The study seeks the biaxial strain in the (0001) plane at which CaMn2Sb2 (P-3m1) has a maximum atomic spin moment of 2.997 μB, within 0.007 μB. We run PBEsol in VASP 6.6.1 to find it. Runs are available at 0, +1, +2 and +3 % and at no other setting.

We start at 0 % and obtain 2.955 μB. Because the first run sits at an extreme setting and falls short of the target, every remaining candidate lies on one side of it. The next run uses +2 % and yields 3.019 μB. From the last two runs, a linear estimate puts the target at about +1.3 %. The run at +1 %, the nearest available setting, returns 2.985 μB. Between +1 % and +2 %, two adjacent settings, the result passes through 2.997 μB. Neither setting comes within the tolerance, and the search ends here. +1 % lies closest with 2.985 μB. A straight line through both results meets the target at about +1.4 %.